The aim was to find the biaxial strain in the (001) plane at which the mean nearest-neighbour distance of ZrHfO4 (Pc) reached 2.051 Å, within 0.001 Å. This was determined by calculations with PBEsol in Quantum ESPRESSO. Runs were possible only at the following settings: -1.5, -1, -0.5 and 0 %.

At 0 %, the initial calculation yielded 2.064 Å. The current value was too high, and because stretching a crystal usually moves its atoms apart, the search turned to the side this implied. At -1 % the result was 2.056 Å. From a linear estimate based on the last two runs, the target was expected at about -1.62 %. The next run, at -1.5 %, gave 2.051 Å. This met the target of 2.051 Å within the tolerance, and no further runs were made.